The following runs, performed with PET-OMAD-S in UPET, seek the share of Sb replaced by As that brings the bulk modulus of AlB4Sb5 (Imm2) to 114 GPa, with a tolerance of 1 GPa. Calculations are available only at the following settings: 40, 60, 80 and 100 %.

The search begins at 60 %, where the result is 100 GPa. This is below the target. Since a single run does not show which direction to take, a second run is made at 40 %. It gives 97 GPa.

Since the value moved away from the target, the next setting, 80 %, is chosen on the other side. The result is 107 GPa. The change went the right way but fell short of the target. The setting is therefore moved further, to 100 %, where the result is 114 GPa. The result is within the tolerance, so no further run is needed. In total, four runs were made.